Finding the share of Si replaced by Ge that gives HfSiS (P4/nmm) a chosen lattice parameter a

I looked for the share of Si replaced by Ge at which the lattice parameter a of HfSiS (P4/nmm) reaches 3.48 Å, within 0.01 Å, by calculating it with LDA in GPAW 26.7.0. Only 0, 25, 50, 75 and 100 % can be used as settings.

The first run, at 50 %, gives 3.52 Å. The value is too high. Since one run alone does not indicate the direction, I tried 100 % next and obtained 3.56 Å.

That moved the result away from the target, so the next run was on the other side, at 25 %. It yields 3.50 Å. The change was in the right direction but too small. Going further, to 0 %, gives 3.48 Å. This falls within the tolerance, which ends the search after four runs.